# Selection of a crystal with a given mean nearest-neighbour distance from crystals that contain lithium

A mean nearest-neighbour distance of 2.64 Å, within 0.05 Å, is looked for among 12 crystals that contain lithium. Candidates are calculated singly with PBEsol in the unnamed code.

The table below gives the known mean atomic mass of every candidate.

| candidate | mean atomic mass (u) |
|---|---|
| LiNbO3 (R3c) | 30 |
| LiYRhSb (F-43m) | 80 |
| Li2NbF6 (P-31m) | 25 |
| Na3LiC2O6 (P-6m2) | 16 |
| LiIO3 (P6_3) | 36 |
| LiNbSe3 (R3c) | 67 |
| LiGaO2 (R3m) | 27 |
| LiNbS3 (R3c) | 39 |
| Li2HfF6 (P-31m) | 34 |
| Li2CO3 (P6_3/mmc) | 12 |
| LiYbRhSb (F-43m) | 101 |
| Li2SiF6 (P321) | 17 |

For crystals that contain lithium, earlier results indicate that the mean nearest-neighbour distance is mostly larger when the mean atomic mass is higher. This trend was applied when selecting candidates.

The first candidate is LiNbS3, for which 2.36 Å is obtained.

Since the value is too low, a higher mean atomic mass is looked for. LiNbSe3 (67 u) is chosen and gives 2.48 Å.

The result is below the target. LiYRhSb, whose mean atomic mass is higher (80 u), is calculated next, and 2.84 Å is obtained.

Search outcome: no match. According to the guiding rule and the values computed so far, the wanted crystal should have a mean atomic mass in the range 67 u to 80 u. No candidate left untested falls within this range. The closest value, 2.48 Å, was given by LiNbSe3.